# Selecting from crystals that contain boron a crystal with a chosen minimum direct gap

We now seek, among 11 crystals that contain boron, a crystal with a minimum direct gap of 1.1 eV, allowing 0.1 eV. The minimum direct gap is obtained with PBEsol+D3(BJ) in GPAW 26.7.0 for one candidate after another.

Previous calculations provide the formation energy for all candidates. They are shown in the table that follows.

| candidate | structure | formation energy (eV/atom) |
|---|---|---|
| B4PN3 | P-6m2 | −0.26 |
| AlBP2 | R3m | −0.18 |
| B3AsP2 | P3m1 | −0.29 |
| B6P | R-3m | −0.29 |
| B6As | R-3m | −0.17 |
| GaBSbP | P3m1 | 0.00 |
| B3SbAsP | P3m1 | 0.06 |
| BP | wurtzite | −0.44 |
| BP | zinc blende | −0.45 |
| GaBP2 | R3m | −0.11 |
| Al2BAsP2 | I-4m2 | −0.18 |

The choice is guided by what earlier results show for crystals that contain boron: a higher formation energy usually comes with a smaller minimum direct gap. The first candidate is B6P, whose minimum direct gap comes out as 2.4 eV. Too high. Following the rule of thumb, we choose GaBP2, whose formation energy of −0.11 eV/atom is higher, and find 1.1 eV. The result meets the target of 1.1 eV within the tolerance, and this crystal is the one sought.